The task: find the biaxial strain in the (100) plane that gives Hf2GeSnO8 (Immm) a density of 7.691 g/cm³, within 0.008 g/cm³. We calculate with PBE in CP2K 2026.2. We can run the calculation only at -0.5, 0, +0.5 and +1 %.

Run one uses 0 % and yields 7.800 g/cm³. Our current result is too high. Because stretching a crystal usually lowers its density, we choose +1 % next. That run gives 7.690 g/cm³. This meets the target of 7.691 g/cm³. The search ends. To hit 7.691 g/cm³ exactly, the setting would be about +0.991 %, by interpolation between the runs.